Search among crystals of space group P-3m1 that contain selenium for a crystal with the wanted minimum direct gap

This search goes through 9 crystals of space group P-3m1 that contain selenium one at a time, calculating the minimum direct gap with HSE06+D3 in VASP, until one reaches 0.57 eV within 0.04 eV. From earlier work, the volume per atom of each candidate is as follows.

```
candidate  volume per atom (Å³)
Bi4P2Se3                  26.86
Zn2Al2Se5                 22.37
Al2Cd2Se5                 24.50
Ca2Al2Se5                 26.00
In2Se3                    26.13
Sb2Se3                    27.68
In2TeSe                   33.20
Bi4As2Se3                 27.84
Mg2Al2Se5                 23.15
```

Previous results suggest that, for crystals of space group P-3m1 that contain selenium, the minimum direct gap is mostly smaller where the volume per atom is larger. Candidates are picked with this in mind.

A first run on Bi4P2Se3 returns a minimum direct gap of 0.72 eV.

Above target, hence a candidate with a larger volume per atom: Sb2Se3, with 27.68 Å³, giving 0.57 eV.

This crystal meets the target of 0.57 eV, so no further candidates need checking.